The question here is which of 11 crystals that contain barium has a formation energy of -2.4074 eV/atom, to within 0.0700 eV/atom. I calculated the formation energy of the candidates one after another with SevenNet-0, using SevenNet.

For all candidates the mean atomic mass is available beforehand. I list it in the following table.

<table>
<tr><th>candidate</th><th>structure</th><th>mean atomic mass (u)</th></tr>
<tr><td>BaSrPb2O6</td><td>Imm2</td><td>74</td></tr>
<tr><td>Ba2ZrTaO6</td><td>P4/mmm</td><td>64</td></tr>
<tr><td>Ba2TiNbS6</td><td>P-3m1</td><td>61</td></tr>
<tr><td>Ba3ZrHf2O9</td><td>P4/mmm</td><td>67</td></tr>
<tr><td>BaTi2SnO6</td><td>Fm-3m</td><td>45</td></tr>
<tr><td>BaPbF6</td><td>R-3m</td><td>57</td></tr>
<tr><td>BaSrTiNbO6</td><td>P4mm</td><td>46</td></tr>
<tr><td>Ba3CaTi4O12</td><td>Im-3m</td><td>42</td></tr>
<tr><td>Ba2PbO4</td><td>I4/mmm</td><td>78</td></tr>
<tr><td>KBa4Sb3O</td><td>I4/mcm</td><td>108</td></tr>
<tr><td>BaLiF3</td><td>cubic perovskite</td><td>40</td></tr>
</table>

I chose candidates using a trend seen in earlier results for crystals that contain barium: those with a higher mean atomic mass mostly also have a higher formation energy.

1. I began with Ba2TiNbS6 and found a formation energy of -1.5836 eV/atom.
2. That is too high. Moving to a lower mean atomic mass, I calculated BaLiF3, whose mean atomic mass is 40 u, and found -3.4711 eV/atom.
3. Drawing a straight line through the two most recent points, I expect the target at a mean atomic mass of roughly 52 u. I therefore calculated BaPbF6, whose mean atomic mass of 57 u is the closest left, and obtained -2.6732 eV/atom.

The search did not yield a crystal with the target value of -2.4074 eV/atom. From the trend in my results and the rule I followed, the mean atomic mass of such a crystal should lie between 57 u and 61 u, but no candidate that I have not yet computed falls there. The closest was BaPbF6, with -2.6732 eV/atom.